The aim is to find the pressure at which ZrWMo2Te6Se2 (Pm) has a lattice parameter b of 3.4152 Å, to within 0.0080 Å. Calculations were carried out with rev-vdW-DF2 in VASP. The setting may take the values 0, 2, 4 and 8 GPa and no others.

The value obtained at 0 GPa, the starting point, is 3.5189 Å.
The result up to this point is too high. Given that pressure usually shortens the lattice parameters, the setting 2 GPa is taken next, and it gives 3.4750 Å.
Fitting a straight line to the two most recent points suggests about 4.7 GPa. The closest setting that can be used is 4 GPa, where the result is 3.4159 Å.
This agrees with the target of 3.4152 Å within the tolerance, and the search ends after three runs.

The following table gives all runs described above, in the order in which they were made.

```json
[
  {"pressure (GPa)": 0, "b (Å)": 3.5189},
  {"pressure (GPa)": 2, "b (Å)": 3.4750},
  {"pressure (GPa)": 4, "b (Å)": 3.4159}
]
```